The aim is to find the biaxial strain in the (001) plane for which TaC (rock salt) has an in-plane stress of −11.8 GPa, with a tolerance of 2.0 GPa. Each run is a calculation with MACE-MPA-0 in MACE 0.3.16. Results can be looked up for the settings -1.6, -0.8, +0.8 and +1.6 %, but not for any intermediate setting.

A first calculation at −1.6 % yields −14.6 GPa. The value so far is too low. Since more stretching needs more tensile stress, the next run moves to +0.8 %, which gives 6.3 GPa. With the target somewhere between the results at −1.6 % and +0.8 %, the next run goes to −0.8 % and gives −7.0 GPa. The target of −11.8 GPa lies between the results for −1.6 % and −0.8 %, two neighbouring settings, and neither comes close enough. The best available is −1.6 % at −14.6 GPa. Interpolating linearly between them puts the target at roughly −1.31 %.